At which biaxial strain in the (100) plane does the volume per atom of BaTiO3 (Amm2) reach 13.773 Å³, to within 0.040 Å³? Calculations with PBE in VASP 6.6.1 can answer that. Not every setting is open to calculation. Runs can be carried out at -2.4, -1.2, 0, +1.2 and +2.4 % only.

To begin with, a calculation at -2.4 % yields 13.125 Å³. The result so far is too low, and physics points the way: stretching a crystal usually gives it more volume. Moving accordingly to -1.2 % gives 13.337 Å³.

A linear estimate puts the target at about +1.3 %. With +1.2 % as the closest available setting, the calculation returns 13.763 Å³. With that, the target of 13.773 Å³ is met within the tolerance after three runs.

Laid out in order, the runs described above look like this.

| strain (%) | volume per atom (Å³) |
|---|---|
| -2.4 | 13.125 |
| -1.2 | 13.337 |
| 1.2 | 13.763 |